## Candidates for a given maximum zone-centre phonon frequency without LO shift among crystals that contain yttrium

It is to be found which of 12 crystals that contain yttrium reaches a maximum zone-centre phonon frequency without LO shift of 330.33 cm⁻¹ to within 30.00 cm⁻¹. For this, SevenNet-l3i5 calculations in SevenNet are run on one candidate at a time. The bulk modulus of each candidate, as known from earlier calculations, is listed in the following table.

```json
[
  {"candidate": "LuY5Ta2O14", "structure": "C2/m", "bulk modulus (GPa)": 140.63},
  {"candidate": "YSc4GaN6", "structure": "P2/m", "bulk modulus (GPa)": 188.62},
  {"candidate": "Y4PClO4", "structure": "C2/m", "bulk modulus (GPa)": 79.11},
  {"candidate": "YInSi2O7", "structure": "C2", "bulk modulus (GPa)": 138.30},
  {"candidate": "GdY5", "structure": "Amm2", "bulk modulus (GPa)": 39.16},
  {"candidate": "Y4SbClO4", "structure": "C2/m", "bulk modulus (GPa)": 70.82},
  {"candidate": "YTi3N", "structure": "Pm-3m", "bulk modulus (GPa)": 93.84},
  {"candidate": "YScAlBiO6", "structure": "R3", "bulk modulus (GPa)": 142.66},
  {"candidate": "Y3Al4GaO12", "structure": "R3", "bulk modulus (GPa)": 160.76},
  {"candidate": "YSc4AlN6", "structure": "C2", "bulk modulus (GPa)": 197.67},
  {"candidate": "LaYFe2O6", "structure": "P-3m1", "bulk modulus (GPa)": 146.52},
  {"candidate": "NaLiY2S4", "structure": "Cm", "bulk modulus (GPa)": 45.98}
]
```

For crystals that contain yttrium, it is known from earlier results that a higher bulk modulus mostly goes with a higher maximum zone-centre phonon frequency without LO shift. Candidates are chosen with this in mind.

A first calculation was made for YSc4AlN6, giving 656.81 cm⁻¹. That is too high, so the next candidate should have a lower bulk modulus: LuY5Ta2O14, with a bulk modulus of 140.63 GPa. It gives 902.20 cm⁻¹. Contrary to the rule of thumb, LuY5Ta2O14 gave a value further from the target, which shows that the bulk modulus does not decide the matter alone. The search was then continued. Since the result was too high, GdY5 was chosen next for its lower bulk modulus of 39.16 GPa. A value of 109.39 cm⁻¹ was obtained. A straight line through the last two results puts the target at a bulk modulus of about 67.44 GPa. Of the remaining candidates, Y4SbClO4 comes nearest (70.82 GPa), and it gave 494.35 cm⁻¹. From a straight line through the last two points, the target is expected at a bulk modulus of about 57.33 GPa. The run was made for NaLiY2S4, whose bulk modulus of 45.98 GPa is closest, giving 316.35 cm⁻¹. This crystal is therefore taken to be the one sought, and the search is concluded after five runs.